The aim is to find, among 8 barium-doped crystals, a crystal whose change in volume per atom is 1.008 % within 0.020 %. Each candidate is calculated in turn with rigid-ion Morse in LAMMPS 22 Jul 2025.

The table below gives the distance to the site's neighbours of each candidate. All values come from earlier calculations.

<table>
<tr><th>candidate</th><th>crystal structure</th><th>defect</th><th>mean distance to neighbours (Å)</th></tr>
<tr><td>SrZrO3</td><td>Pnma</td><td>Ba-doped, cell of 40 atoms</td><td>2.832</td></tr>
<tr><td>Sr3Sc2O6</td><td>I4/mmm</td><td>Ba-doped, cell of 33 atoms</td><td>2.715</td></tr>
<tr><td>Sr3Ca2O5</td><td>C2/m</td><td>Ba-doped, cell of 30 atoms</td><td>2.623</td></tr>
<tr><td>SrO</td><td>rock salt</td><td>Ba-doped, cell of 32 atoms</td><td>2.658</td></tr>
<tr><td>Sr2ZrTiO6</td><td>I4/m</td><td>Ba-doped, cell of 30 atoms</td><td>2.877</td></tr>
<tr><td>Sr2GeO4</td><td>Ama2</td><td>Ba-doped, cell of 28 atoms</td><td>2.731</td></tr>
<tr><td>Sr2ZrSnO6</td><td>I4/m</td><td>Ba-doped, cell of 30 atoms</td><td>2.849</td></tr>
<tr><td>SrCaTi2O6</td><td>I-42m</td><td>Ba-doped, cell of 40 atoms</td><td>2.785</td></tr>
</table>

Among barium-doped crystals, a larger distance to the site's neighbours mostly goes with a smaller change in volume per atom. This is known from earlier results. We use it to choose the next candidate.

For Ba-doped Sr2GeO4, the first candidate, the change in volume per atom is 2.588 %. Too high a result calls for a larger distance to the site's neighbours. The candidate Ba-doped Sr2ZrTiO6, at 2.877 Å, gives 1.001 %. The crystal therefore meets the target. No further candidates were examined.